The task is to find, among 8 crystals of space group Pm-3m that contain sulfur, a crystal whose Debye temperature is 523.5 K to within 6.0 K. I run PBEsol calculations in VASP for one candidate after another.

I do not need to calculate the mean atomic mass. It is known for all candidates and listed here.

| candidate | mean atomic mass (u) |
|---|---|
| Y3ScS4 | 55 |
| Ba3PbS4 | 93 |
| Sr3PbS4 | 75 |
| Ca3PbS4 | 57 |
| Sr4TeS3 | 72 |
| Mg3PbS4 | 51 |
| Mg3ZnS4 | 33 |
| Ba4SeS3 | 91 |

Earlier results for crystals of space group Pm-3m that contain sulfur show that those with a higher mean atomic mass mostly have a lower Debye temperature. I use this to guide my choice. The first candidate is Ba3PbS4. Its Debye temperature comes out as 240.0 K. The value falls short of the target, so I move to Mg3ZnS4, whose mean atomic mass of 33 u is lower. The calculation gives 522.9 K. This candidate is the one I wanted, found after two runs.